# Matching a target lattice parameter c in In3Ni2Pd (Cmmm) by varying the pressure

The question here is at which pressure the lattice parameter c of In3Ni2Pd (Cmmm) reaches 4.23 Å, within 0.01 Å. We answer it with PBEsol calculations in VASP. The available settings for this search are 0, 3, 6 and 12 GPa, so the answer has to be taken from these alone.

The first run, at 0 GPa, gives 4.35 Å. Because pressure usually shortens the lattice parameters, a result that is too high tells us which side of the range to try next. We therefore choose 6 GPa and obtain 4.28 Å. From a straight line through the latest two values, the target falls at roughly 10.3 GPa. Running the nearest setting, 12 GPa, gives 4.23 Å. The search is therefore complete after three runs.